Among 12 crystals of the Cu3Au type, which reaches a net spin moment per atom of 0.99 μB to within 0.06 μB? VASP calculations with LDA, one candidate at a time, will tell. For every candidate, the density of states near the Fermi level is already available from previous calculations and is listed below.

<table>
<tr><th>candidate</th><th>DOS within 0.2 eV of the Fermi level (states/eV per atom)</th></tr>
<tr><td>Ce3Sn</td><td>3.282</td></tr>
<tr><td>Fe3Ag</td><td>1.152</td></tr>
<tr><td>Fe3W</td><td>1.364</td></tr>
<tr><td>TiCo3</td><td>1.369</td></tr>
<tr><td>Ce3In</td><td>3.482</td></tr>
<tr><td>Ni3Pt</td><td>1.762</td></tr>
<tr><td>CoNi3</td><td>1.482</td></tr>
<tr><td>LiFe3</td><td>0.758</td></tr>
<tr><td>Fe3Ge</td><td>1.172</td></tr>
<tr><td>Ni3Au</td><td>1.704</td></tr>
<tr><td>FePt3</td><td>1.304</td></tr>
<tr><td>FeCo3</td><td>1.977</td></tr>
</table>

Earlier results for crystals of the Cu3Au type show that those with a higher density of states near the Fermi level mostly have a smaller net spin moment per atom. This guides the choice of candidates. Fe3Ge comes first and gives 1.44 μB. Above the target. Next is Ni3Pt, whose density of states near the Fermi level is higher at 1.762 states/eV per atom, with a result of 0.46 μB. Linear estimate: density of states near the Fermi level ≈ 1.443 states/eV per atom. Closest remaining candidate: CoNi3, at 1.482 states/eV per atom. Result: 0.87 μB. A straight line through the last two results puts the target at a density of states near the Fermi level of about 1.400 states/eV per atom. Nearest among the rest is TiCo3 (1.369 states/eV per atom), which gives 0.00 μB. With TiCo3 the result moved the wrong way, which shows that the density of states near the Fermi level does not account for everything. Since that is too low, FePt3, with a lower density of states near the Fermi level of 1.304 states/eV per atom, is next. Result: 1.00 μB. This is the crystal that was looked for. Total: five runs.